Target: a band gap of 0.20 eV, within 0.05 eV. Candidates: 14 crystals of space group Cm. Each is calculated in turn with rVV10 in VASP. The calculations use structures relaxed beforehand with PBEsol. The table lists the mean atomic mass of all candidates, known beforehand.

```
candidate	mean atomic mass (u)
AlBSbAs	58.62
Ge4SnTe5	104.72
Ga6SbAsP4	61.58
SiGe	50.36
AlGaIn4P6	61.82
ZnCdHg4Se6	121.16
ZnCdHg4Te6	145.48
Al6SbAsP4	40.21
ZnCdHg4S6	97.71
SiGeSn	73.14
AlGaSbAs	73.35
BaSrTi2O6	41.67
In6SbAsP4	84.12
Cs3Rb5O4	74.17
```

For crystals of space group Cm, earlier results indicate that the band gap is mostly smaller where the mean atomic mass is higher. The search uses this to decide which candidate to try.

1. The search starts with ZnCdHg4S6. The result is 0.00 eV.
2. The result is below the target. In6SbAsP4 has a lower mean atomic mass (84.12 u) and is tried next. It gives 0.00 eV.
3. Below the target. A lower mean atomic mass is needed, so AlGaSbAs comes next, with 73.35 u. Its result is 0.19 eV.

This is the one that was looked for, with the target of 0.20 eV met.